For Hf2SiSnO8 (Cmm2), I look for the biaxial strain in the (010) plane at which the density comes to 7.837 g/cm³, within 0.020 g/cm³, using PBE in VASP. The available runs cover -1.5, -0.75, 0, +0.75 and +1.5 %, with nothing in between.

The first result, at +1.5 %, is 7.481 g/cm³. So far the value comes out too low. I choose +0.75 % next because stretching a crystal usually lowers its density, and it gives 7.567 g/cm³. From the last two runs, a linear estimate gives about -1.60 %. The nearest available setting is -1.5 %, and there I get 7.838 g/cm³. That result is close enough to 7.837 g/cm³, and the search ends after three runs.